## A target maximum zone-centre phonon frequency without LO shift among crystals that contain copper

The aim is to find, among 13 crystals that contain copper, one with a maximum zone-centre phonon frequency without LO shift of 89 cm⁻¹, within 20 cm⁻¹. Candidates are calculated one by one with SevenNet-l3i5 in SevenNet.

Earlier calculations give the mean nearest-neighbour distance of each candidate:

| candidate | structure | mean nearest-neighbour distance (Å) |
|---|---|---|
| CuBi2 | I4/mcm | 2.98 |
| BaSrCuO3 | Pmmn | 2.18 |
| K5CuSe3 | P-62m | 2.90 |
| ZnCuAs | half-Heusler | 2.56 |
| ZnCd2CuO4 | P3m1 | 2.05 |
| AlCuF4 | Cmmm | 1.88 |
| Al2Cu2Ag | R3m | 2.63 |
| HfGa2Cu2SnO8 | Imm2 | 2.03 |
| ScCuTe2 | P3m1 | 2.67 |
| CaCuS2 | P4/mmm | 2.48 |
| CuAgF2 | P4/mmm | 2.40 |
| KCu7O4 | C2/m | 1.91 |
| Al2Co3Cu3 | R-3m | 2.44 |

The choice is guided by earlier results for crystals that contain copper: where the mean nearest-neighbour distance is larger, the maximum zone-centre phonon frequency without LO shift is mostly lower. For Al2Cu2Ag, the first candidate, the maximum zone-centre phonon frequency without LO shift comes out as 317 cm⁻¹. The result exceeds the target, so a crystal with a larger mean nearest-neighbour distance follows. CuBi2, with 2.98 Å, gives 92 cm⁻¹. This is the crystal that was looked for, so the search ends.